Using r2SCAN+D3(BJ)-ATM in the unnamed code, calculate the density of 11 crystals that contain oxygen one by one until one comes to 9.22 g/cm³ within 0.20 g/cm³.

The table gives the mean atomic mass of every candidate, already known before the search.

```
candidate,structure,mean atomic mass (u)
RbTaO3,Amm2,63
CdBiClO2,P2_1/m,78
ZnAlNO,Pca2_1,31
LaScAl2O6,R32,33
SiGeO4,P1,27
SrZrO3,I4/mcm,45
In2CuSnO6,P-6m2,51
CaTiO3,P4mm,27
H10C15O2,P-1,8
SnO2,rutile,50
TaAgO3,R-3c,67
```

In earlier results for crystals that contain oxygen, a higher density was mostly found together with a higher mean atomic mass. This steers the choice. The first crystal calculated is LaScAl2O6, giving 5.44 g/cm³. That is below the target. Moved to a higher mean atomic mass with TaAgO3, at 67 u. Result: 9.29 g/cm³. This is the crystal sought (target 9.22 g/cm³). Search stopped after two runs.